We want to find the share of Se replaced by S at which GeSnSe4 (P2/m) has a lattice parameter b of 3.6663 Å, allowing 0.0100 Å either way. Each run is a calculation with LDA in SIESTA. Runs are available at 0, 25, 50, 75 and 100 % and at no other settings.

Our starting point is 50 %, which gives 3.6383 Å.

Since the value is too low and one run gives no direction, we probe at 25 %. This gives 3.6996 Å.

The search ends without a match. The settings 25 % and 50 % sit next to each other, and the target of 3.6663 Å falls between their results, yet both miss the tolerance. Of the two, 50 % comes closest with 3.6383 Å. If we draw a straight line between the two results, it meets the target at roughly 39 %.